A crystal is sought among 8 crystals of space group P-4m2 whose effective electron mass lies within 0.020 mₑ of 0.128 mₑ. The candidates are calculated in turn with rev-vdW-DF2, run in CP2K. For each candidate, the table lists the band gap obtained in earlier calculations.

```json
[
  {"candidate": "CdZnS2", "band gap (eV)": 1.21},
  {"candidate": "ZrTi3O8", "band gap (eV)": 1.98},
  {"candidate": "Zn2TeS", "band gap (eV)": 0.71},
  {"candidate": "LiInTe2", "band gap (eV)": 0.73},
  {"candidate": "Al2Ga2SbAs3", "band gap (eV)": 0.50},
  {"candidate": "ZrHfO4", "band gap (eV)": 4.25},
  {"candidate": "Cd2SeS", "band gap (eV)": 0.57},
  {"candidate": "CdPbS2", "band gap (eV)": 1.02}
]
```

Earlier results for crystals of space group P-4m2 show that those with a larger band gap mostly have a larger effective electron mass. This guides the choice of candidates. The calculation for Zn2TeS, the first candidate, gives an effective electron mass of 0.096 mₑ. The last value is too low. Choosing a larger band gap leads to LiInTe2, with a band gap of 0.73 eV, which gives 0.117 mₑ. Its result lies within the tolerance, so this is the crystal that was looked for.